## Determination of the biaxial strain in the (0001) plane at which MgSiO3 (R-3) attains a specified mean nearest-neighbour distance

For MgSiO3 (R-3), the biaxial strain in the (0001) plane is to be found at which the mean nearest-neighbour distance equals 1.804 Å within 0.003 Å. Runs are made with r2SCAN in the unnamed plane-wave code. Calculations are available only at the settings -1.5, 0, +1.5 and +3 %.

A first calculation is made at -1.5 %, with the result 1.795 Å. So far the value is too low. It is known that stretching a crystal usually moves its atoms apart, and the search is therefore moved to 0 %, where 1.810 Å results. The results for -1.5 % and 0 %, two adjacent settings, bracket the target of 1.804 Å, yet neither lies within the tolerance, so no setting can be given. Of the two, 0 % comes closest, with 1.810 Å. The target is reached at about -0.6 % when a straight line is drawn between the two results.